Given 16 crystals that contain zinc, we look for one whose band gap equals 3.24 eV within 0.10 eV, calculating candidates one by one with LDA in SIESTA 5.4.2.

For each candidate, the mean nearest-neighbour distance from earlier calculations is:

| candidate | structure | mean nearest-neighbour distance (Å) |
|---|---|---|
| Zn3CdSe4O12 | P-1 | 1.854 |
| MgZn3Bi2S | P4/mmm | 2.730 |
| ZnSiP2 | I-42d | 2.272 |
| ZnGa2 | fluorite | 2.573 |
| Zn2CoO3 | Imm2 | 1.926 |
| ZnCd3O4 | Pm-3m | 2.283 |
| ZnGaAu | half-Heusler | 2.590 |
| TiZnI6 | R-3 | 2.730 |
| RbZnF3 | cubic perovskite | 2.186 |
| MgZn3Cd4O8 | Pm | 1.995 |
| Zn2AlAgS4 | I-42m | 2.299 |
| LiZnAgS2 | I-4m2 | 2.481 |
| MgZn2CdO4 | Amm2 | 1.968 |
| ZnInPTe | R3m | 2.448 |
| ZnAl4CdO8 | F-43m | 1.924 |
| CdZnS2 | R-3m | 2.552 |

For crystals that contain zinc, earlier results indicate that the band gap is mostly smaller where the mean nearest-neighbour distance is larger. The choice of candidates follows this trend.

The first candidate is Zn2CoO3. Its band gap comes out as 0.00 eV.

This is too low, so a crystal with a smaller mean nearest-neighbour distance is tried next: Zn3CdSe4O12, whose mean nearest-neighbour distance is 1.854 Å. It gives 3.20 eV.

This crystal is the one sought, and the search ends.